The task is to find which of 14 crystals that contain zirconium has a formation energy of -3.085 eV/atom, within 0.100 eV/atom. The formation energy is calculated for one candidate at a time with PBE in CP2K. For each candidate, the mean nearest-neighbour distance is already available from earlier calculations. The values are as follows.

| candidate | structure | mean nearest-neighbour distance (Å) |
|---|---|---|
| YZrTaV | Pmm2 | 2.90 |
| BaSrZrTiO6 | Pmmm | 2.19 |
| ZrHf2Ti3C2N4 | Amm2 | 2.17 |
| ZrHfTaNb2N5 | Imm2 | 2.20 |
| ZrWC2 | R-3m | 2.23 |
| ZrHfTi2Ge4 | Pmm2 | 2.71 |
| ZrSi3 | I4/mmm | 2.69 |
| ZrTeO | half-Heusler | 2.77 |
| ZrSiO4 | I4_1/a | 1.75 |
| Zr2Pb3O7 | I4/mmm | 2.22 |
| ZrPbS3 | P4mm | 2.54 |
| BaSrZrSnO6 | Pmm2 | 2.26 |
| ZrHfPb2O6 | P4mm | 2.15 |
| Zr4Ti3VSi8 | Pm | 2.54 |

Earlier results for crystals that contain zirconium show that those with a larger mean nearest-neighbour distance mostly have a higher formation energy. This guides which candidate to try next.

First up is Zr2Pb3O7, with a result of -2.142 eV/atom.

Too high, so we choose a smaller mean nearest-neighbour distance. The next candidate is ZrHfPb2O6 (2.15 Å), which gives -2.549 eV/atom.

The result is above the target. We move to a crystal with a smaller mean nearest-neighbour distance, ZrSiO4 at 1.75 Å, and obtain -3.025 eV/atom.

Since this matches -3.085 eV/atom within the tolerance, the search ends with this crystal.